### Tuning the lattice parameter c of AlB2PN2 (Cm) through the share of N replaced by O

The aim of this part of the work was to locate the share of N replaced by O for which the lattice parameter c of AlB2PN2 (Cm) equals 4.850 Å within a tolerance of 0.005 Å. The calculations were carried out with r2SCAN+D3(BJ) in the unnamed plane-wave code. Since runs are possible only at 0, 5, 8.33 and 12.5 %, the answer is restricted to these values.

The first calculation, at 8.33 %, gives 4.820 Å.

With the value below the target and only one run available, we probed the dependence with a calculation at 5 %, which gives 4.849 Å.

The result is thus within the tolerance, and the search concluded after two runs in total.